The aim is a volume per atom of 18.93 Å³ for W4Te3S5 (Pm), within 0.06 Å³, by changing the pressure. Each setting was calculated with PBE+D3(BJ), using VASP. One thing to be aware of is that the setting cannot be varied freely. Runs are possible at 0, 1, 2, 3 and 4 GPa and at no other values.

A first run at 0 GPa gives 19.90 Å³. The current result is too high, and pressure lowers the volume per atom. Putting those two together, the next setting to try was 1 GPa. It gave 19.53 Å³. From the last two runs, a linear estimate gives about 2.6 GPa. Taking the nearest available setting, 3 GPa, the result is 18.96 Å³. That is close enough to 18.93 Å³, so no further runs were needed.